The question here concerns SiC (zinc blende): what share of C replaced by Ge brings its mean nearest-neighbour distance to 2.157 Å, give or take 0.030 Å? Calculations with PBEsol, carried out in the unnamed code, provide the answer. In answering it, we can draw only on calculations at 0, 25, 50, 75 and 100 %, the settings at which runs are possible.

A first calculation at 25 % returns 1.991 Å.
The result is too low, but a single run leaves the direction open. A second calculation at 0 % gives 1.887 Å.
The linear estimate based on the two most recent runs is about 65 %. Since 75 % is the nearest setting available, we calculate there and find 2.142 Å.
This lies within the tolerance of the target, so the search ends here.